# Thickness of a film with (11-20) faces that gives ThAl2 (P6/mmm) the wanted density of states near the Fermi level

The goal is a density of states near the Fermi level of 0.91 states/eV per atom for ThAl2 (P6/mmm), within 0.04 states/eV per atom. The setting varied is the thickness of a film with (11-20) faces. Calculations use BLYP in VASP. Before these calculations, the structures had been relaxed with r2SCAN. Runs are possible only at the following settings: 4.4, 6.6, 8.8 and 11 Å.

A first calculation is made at 4.4 Å. It returns 1.43 states/eV per atom. An extreme setting was used first. Its result is too high. This leaves the settings on one side only. The workflow selects 8.8 Å from them and obtains 0.92 states/eV per atom. The target of 0.91 states/eV per atom is reached within the tolerance. The search stops after two runs.